The aim is to find, among 12 crystals of three elements, one with a longitudinal speed of sound of 4.926 km/s, within 0.200 km/s. Candidates are calculated one by one with PET-OMAD-S in UPET.

The mean nearest-neighbour distance of every candidate is known from earlier calculations:

| candidate | structure | mean nearest-neighbour distance (Å) |
|---|---|---|
| TaGaC2 | P6_3mc | 2.0214 |
| Ag2SiO3 | Cmcm | 1.8065 |
| Y2GaN3 | Cm | 2.0965 |
| HfTa3Si8 | Amm2 | 2.5193 |
| B3AsN2 | I-4m2 | 1.6895 |
| TlCuSe2 | I-42d | 2.4634 |
| BaLaSi4 | P2/m | 2.6260 |
| MgSO4 | Cmcm | 1.5711 |
| KTlO2 | R-3m | 2.4175 |
| AlB3P4 | P-43m | 2.0496 |
| YVS4 | I4_1/amd | 2.2359 |
| Y2AgAu | Heusler | 3.0822 |

In earlier results for crystals of three elements, those with a larger mean nearest-neighbour distance mostly have a lower longitudinal speed of sound. The choice of candidate follows this trend. For TlCuSe2, the first candidate, the longitudinal speed of sound comes out as 3.352 km/s. Since the result lies below the target, Y2GaN3 comes next, with a smaller mean nearest-neighbour distance of 2.0965 Å. Its value is 5.825 km/s. A straight line through the last two results puts the target at a mean nearest-neighbour distance of about 2.2299 Å. Of the remaining candidates, YVS4 comes nearest, at 2.2359 Å, and gives 5.044 km/s. The search ends here. This crystal meets the target of 4.926 km/s.